### Finding the pressure at which K6CrIrF12 (R-3m) reaches a set mean nearest-neighbour distance

The aim is the pressure at which the mean nearest-neighbour distance of K6CrIrF12 (R-3m) comes to 2.2429 Å, within 0.0040 Å. The runs use PBE in VASP 6.6.1. Only the settings 0, 2, 4 and 8 GPa can be computed.

The search starts at 0 GPa, which gives 2.2665 Å. So far the result is too high. Because pressure usually brings the atoms closer together, the search moves to 2 GPa. The result there is 2.2410 Å. The result lies close enough to 2.2429 Å, within the tolerance, and the search is complete. Between the runs, interpolation gives about 1.85 GPa for a value of exactly 2.2429 Å.